The biaxial strain in its plane is varied until the mean nearest-neighbour distance of Ge2Sn2Se5S3 (single layer) lies within 0.0020 Å of 2.5223 Å. The mean nearest-neighbour distance is obtained with PET-MAD-S 1.6 in UPET. Only the settings -2.4, -1.2, 0, +1.2 and +2.4 % are available for calculation.

At -2.4 %, the first run yields 2.5063 Å. The search has so far given a value that is too low. We used the fact that stretching a crystal usually moves its atoms apart to choose the next setting. That setting is 0 %. The result is 2.5289 Å. The last two runs, joined by a straight line, point to about -0.7 %. The closest available setting, -1.2 %, gives 2.5174 Å. The settings -1.2 % and 0 % are neighbours among those available. The target of 2.5223 Å lies between their results. Neither result is within the tolerance. The closer one comes from -1.2 %, with 2.5174 Å. A straight line between the two results reaches the target at about -0.7 %.